**Finding the pressure that gives Sr2InCu3O7 (Pmmm) the wanted volume per atom**

To find the pressure that gives Sr2InCu3O7 (Pmmm) a volume per atom of 11.58 Å³ (within 0.03 Å³), I ran the unnamed code with r2SCAN at several settings. We can only run it at 0, 2, 4 and 8 GPa.

The starting point was 4 GPa, which gave 11.85 Å³.

The value is too high. From physics, pressure lowers the volume per atom. So the next run uses 8 GPa. The result is 11.57 Å³.

This lies within the tolerance of the target. The search took two runs.